Among 11 crystals that contain molybdenum, we look for one with a formation energy of -0.658 eV/atom, within 0.040 eV/atom. We calculate candidates one by one with rev-vdW-DF2 in VASP. For each candidate, the table gives the known mean atomic mass.

| candidate | structure | mean atomic mass (u) |
|---|---|---|
| MoS3 | P4/ncc | 48.0 |
| WMoSnSe6 | P3m1 | 96.9 |
| TiMoCl4 | P2/m | 47.6 |
| W3MoTe3S5 | Pm | 99.2 |
| TiMo2Se4S2 | P-3m1 | 68.9 |
| Mo3Ge2Sn2C3 | P3m1 | 70.7 |
| ReMoSn2Te8 | P3m1 | 128.4 |
| TiWMo2Te8 | P3m1 | 120.4 |
| TiMo2Se6 | P-3m1 | 79.3 |
| TiReMo2S8 | P-6m2 | 56.9 |
| TiMoTe4 | P2/m | 109.0 |

The choice follows a trend seen in earlier results for crystals that contain molybdenum. Those with a higher mean atomic mass mostly have a higher formation energy.

We start with ReMoSn2Te8, whose formation energy comes out at 0.034 eV/atom.

That is too high, so we turn to a crystal with a lower mean atomic mass: TiMo2Se6, with 79.3 u. It gives -0.671 eV/atom.

This is the crystal we are looking for, so the search stops here.